### Selecting by elastic constant C44 among elemental crystals

In this section I look among 12 elemental crystals for one whose elastic constant C44 is 83.4 GPa, to within 10.0 GPa. Each candidate was calculated in turn with rev-vdW-DF2, using CP2K.

The table below gives the volume per atom for each candidate, as obtained in earlier calculations.

```
candidate  structure  volume per atom (Å³)
Ir               fcc                  14.3
Pd               fcc                  15.1
Tc               fcc                  14.4
Hf               fcc                  22.2
Li               bcc                  20.8
Mn               fcc                  10.7
W                bcc                  15.9
Tl               bcc                  30.5
In               bcc                  27.6
Au               fcc                  17.5
Rb               bcc                  87.0
C            diamond                   5.7
```

To choose among the candidates, I rely on a trend seen in earlier results for elemental crystals: where the volume per atom is larger, the elastic constant C44 is mostly lower. For Pd, the first candidate, I obtain 72.8 GPa. This is too low, so I turned to a crystal with a smaller volume per atom: Ir, whose volume per atom is 14.3 Å³. It gives 274.9 GPa. This is too high, so I turned to a crystal with a larger volume per atom: Tc, whose volume per atom is 14.4 Å³. It gives 175.2 GPa. In all, I made three runs in this search. On the evidence of those runs and of the rule by which candidates were chosen, the crystal I was seeking should have a volume per atom between 14.4 Å³ and 15.1 Å³, but no candidate left untried lies in that interval. The closest value among my results was 72.8 GPa, obtained for Pd.